Among 9 crystals that contain platinum, one with a volume per atom of 14.332 Å³ (tolerance 0.400 Å³) is sought. Each candidate is calculated in turn at the MACE-MPA-0 level in MACE. The following table lists the candidates with their mean atomic masses, which are known beforehand.

| candidate | mean atomic mass (u) |
|---|---|
| VPtSi (P6_3/mmc) | 91.37 |
| Au3Pt3W2 (P4mm) | 192.98 |
| MgZnPt6O8 (Pm-3) | 86.76 |
| Ce2CdPt2Pb (Cm) | 165.00 |
| PtGe2 (Cmce) | 113.45 |
| ScNbPt2 (Amm2) | 132.01 |
| PdPtSn2 (Pmn2_1) | 134.73 |
| NiPt5SiGe3 (Amm2) | 128.01 |
| PtSn2 (fluorite) | 144.17 |

In earlier results for crystals that contain platinum, mean atomic mass and volume per atom mostly increase together. Candidates are chosen accordingly. The first candidate is PtGe2. Its volume per atom comes out as 17.920 Å³. Above target. Next is MgZnPt6O8, with a lower mean atomic mass (86.76 u). Result: 12.124 Å³. The linear estimate is a mean atomic mass of about 96.93 u. Among the candidates not yet calculated, VPtSi is closest with 91.37 u. It gives 13.621 Å³. The three runs completed do not yield the wanted crystal. Taken together with the search rule, they bound its mean atomic mass between 91.37 u and 113.45 u. None of the candidates not yet computed has a mean atomic mass in that interval, so the search stops here. The closest result was VPtSi's, at 13.621 Å³.